# Search among crystals of three elements for a wanted elastic constant C44

Of 15 crystals of three elements, which reaches an elastic constant C44 of 34 GPa (tolerance 4 GPa)? Each candidate is calculated in turn with r2SCAN in VASP.

Earlier calculations give the following volume per atom for the candidates.

\begin{tabular}{lrr}
\hline
candidate & structure & volume per atom (Å³) \\
\hline
Al3SbAs2 & I-4m2 & 24.97 \\
Mg3Hg2Se5 & I-4m2 & 27.54 \\
YbMg2Sb2 & P-3m1 & 28.03 \\
ThGeO4 & I4\_1/amd & 14.41 \\
CdPbAs2 & I-42d & 30.04 \\
Hg2TeSe & R3m & 32.61 \\
CaSnO3 & R-3 & 13.47 \\
Ga4InAs5 & I-4 & 23.80 \\
Hg3PbTe4 & P-43m & 38.71 \\
MgCdSe2 & R3m & 27.52 \\
Nb4CN3 & Pm-3m & 10.86 \\
HfSnO4 & P-42\_1m & 12.30 \\
Sc2GaN3 & I4/mmm & 10.90 \\
Ga2SbAs & P3m1 & 25.80 \\
AlIn2N3 & P-3m1 & 11.18 \\
\hline
\end{tabular}

Earlier results for crystals of three elements show that a larger volume per atom mostly goes with a lower elastic constant C44. This guides the choice of the next candidate. First candidate: CaSnO3, with an elastic constant C44 of 61 GPa. A larger volume per atom should lower the result. Candidate ThGeO4 (14.41 Å³) gives 53 GPa. Since the value is above the target, Ga4InAs5 follows, with its larger volume per atom of 23.80 Å³. It gives 55 GPa. Against the rule of thumb, Ga4InAs5 lands further from the target. The volume per atom alone does not decide the result. A larger volume per atom should lower the result. Candidate YbMg2Sb2 (28.03 Å³) gives 34 GPa. This crystal meets the target within tolerance, found after four runs. End of search.